For BaCaW2O8 (I-4), the pressure was sought at which the minimum direct gap equalled 4.76 eV to within 0.01 eV. The runs used r2SCAN in the unnamed code. Only the settings 0, 5, 10 and 15 GPa were available for the runs.

The search began at 0 GPa, which gave 4.80 eV. A value that was too high came from the first run, which had used the setting at the end of the range. The search therefore continued with 10 GPa on the only side left, and this run gave 4.71 eV. From the last two runs, a linear estimate placed the target near 4.4 GPa. The nearest available setting, 5 GPa, gave 4.76 eV. The tolerance was met at this point, and the search ended.